## Volume per atom of SrPb3 (Cu3Au type) as a function of share of Pb replaced by Sn

The question is: what share of Pb replaced by Sn brings the volume per atom of SrPb3 (Cu3Au type) to 29.083 Å³, to within 0.100 Å³? The calculations use WC in SIESTA. Only the following settings can be used in a run: 0, 33.3, 66.7 and 100 %.

The first run, at 0 %, gives 30.835 Å³.

The result of the first run, made at the edge of the range of settings, was above the target. This leaves settings on one side only. Of these, 66.7 % is run next, with the result 29.078 Å³.

No further runs are needed, because this value is within the tolerance. In total, the search took two runs.